Using GPAW with PBE, I determine at which biaxial strain in the (001) plane the density of FeN (zinc blende) is 6.07 g/cm³, to within 0.01 g/cm³. The set of settings I can compute is fixed to -2.4, -1.2, 0, +1.2 and +2.4 %, and no other setting can be checked.

Run 1 is at 0 %. It gives 6.03 g/cm³.

The result so far is too low. Since stretching a crystal usually lowers its density, I move to -2.4 %, which gives 6.11 g/cm³.

Drawing a straight line through the last two runs puts the target at roughly -1.2 %. I take -1.2 %, the nearest available, and get 6.07 g/cm³.

The result lies within the tolerance. I end the search after three runs.